For Zr3GeO8 (I-42m), the biaxial strain in the (001) plane giving a mean nearest-neighbour distance of 1.961 Å within 0.001 Å is located with rigid-ion Morse calculations in LAMMPS. Results can be obtained at 0, +0.8, +1.6 and +2.4 % and at no intermediate or additional settings.

At 0 %, a value of 1.950 Å is obtained. It is known that stretching a crystal usually moves its atoms apart. With the current value too low, +0.8 % was therefore chosen next, and 1.957 Å was obtained. A straight line through the last two runs reaches the target at about +1.26 %. The nearest available setting is +1.6 %, which gives 1.963 Å. The target of 1.961 Å is bracketed by the adjacent settings +0.8 % and +1.6 %, neither of which is close enough. The best available result is therefore 1.963 Å, from +1.6 %. A straight line between the two results reaches 1.961 Å at approximately +1.33 %.